Screening of crystals that contain indium for a target band gap

Target: a band gap of 1.616 eV within 0.070 eV, among 15 crystals that contain indium. Each candidate was calculated individually with PBEsol using Quantum ESPRESSO.

Earlier calculations give the following values of the formation energy for the candidates.

| candidate | structure | formation energy (eV/atom) |
|---|---|---|
| InAlSb2 | Pmc2_1 | -0.086 |
| NaInW2O8 | P2 | -2.099 |
| Al2InSb2As | P3m1 | -0.164 |
| BaMn2In2 | I4/mmm | 0.178 |
| Sc2AlInN4 | P3m1 | -1.207 |
| In4Sb2PN | R3m | 0.141 |
| In8CdHgSb8Se2 | Cm | -0.121 |
| ZrInAu | half-Heusler | -0.531 |
| Y3Sc2InN6 | Pm | -1.573 |
| Sc2AlInN4 | I4/mmm | -1.236 |
| YInMoSnS8 | I-4m2 | -0.601 |
| Y2ScInN4 | R3m | -1.397 |
| InPt3 | Cu3Au type | -0.378 |
| Al5In3As8 | P3m1 | -0.317 |
| V2GaInO8 | P2 | -2.096 |

For crystals that contain indium, earlier results indicate that the band gap tends to be smaller when the formation energy is higher. This was used to select the next candidate. First, In8CdHgSb8Se2 was calculated. The result is 0.000 eV. To raise the result, a candidate with a lower formation energy was selected: Y2ScInN4, with -1.397 eV/atom. It gives 0.775 eV. This is below the target, so a crystal with a lower formation energy was chosen next: NaInW2O8, whose formation energy is -2.099 eV/atom. It gives 2.999 eV. A straight line through the last two results puts the target at a formation energy of about -1.662 eV/atom. Of the remaining candidates, Y3Sc2InN6 (-1.573 eV/atom) comes nearest and gives 0.512 eV. Since the value falls short of the target, V2GaInO8 was taken next because of its lower formation energy of -2.096 eV/atom. The result is 1.639 eV. With this result within the tolerance, the search is complete. It required five runs.